Finding the share of Li replaced by Na that gives Li2Se (antifluorite) a chosen volume per atom

The question is which share of Li replaced by Na brings the volume per atom of Li2Se (antifluorite) to 26.8 Å³, within 0.4 Å³. Calculations with PET-OMat-S in UPET answer it. Runs are possible only at 0, 12.5, 50, 87.5 and 100 %.

First setting: 0 %. Result: 18.0 Å³.

The first setting lay at the edge of the range. The resulting value was too low. The search could only continue in one direction. It continued with 12.5 %. The value there is 19.2 Å³.

The linear estimate from the last two runs is about 92 %. The closest setting on offer is 87.5 %. The result is 25.8 Å³.

A straight line through the last two results points to roughly 99 %. The next run uses 100 %, the nearest setting. It yields 26.8 Å³.

This matches the target within the tolerance. The search ends here.